We look for the biaxial strain in the (11-20) plane that brings the mean nearest-neighbour distance of GeSn4C3 (P3m1) to 2.2719 Å, allowing a tolerance of 0.0020 Å. The calculations use PW91 in VASP 6.6.1. Since calculations could be done at -1.5, -0.75, 0, +0.75 and +1.5 % only, the question must be answered among these values.

Starting at +0.75 %, we find 2.2792 Å. Because stretching a crystal usually moves its atoms apart and the current value is too high, the search moves to 0 %. The result there is 2.2732 Å. Since this is within the tolerance of the target value, the search is complete after two runs.